## Search over pressure for the c-axis lattice thermal conductivity at 300 K of NaCoO2 (R-3m)

Sought: the pressure that gives NaCoO2 (R-3m) a c-axis lattice thermal conductivity at 300 K of 10.8 W/(m K) ± 0.4 W/(m K). Method: PET-OMAD-S. Program: UPET 0.3.1. Calculations are available only at 0, 2.5, 5, 7.5 and 10 GPa.

The first run, at 5 GPa, gives 13.5 W/(m K).

This is too high. The direction of the dependence is not yet known, so a second run is made at 0 GPa. It gives 11.0 W/(m K).

This satisfies the tolerance for the target value 10.8 W/(m K), and the search ends after two runs.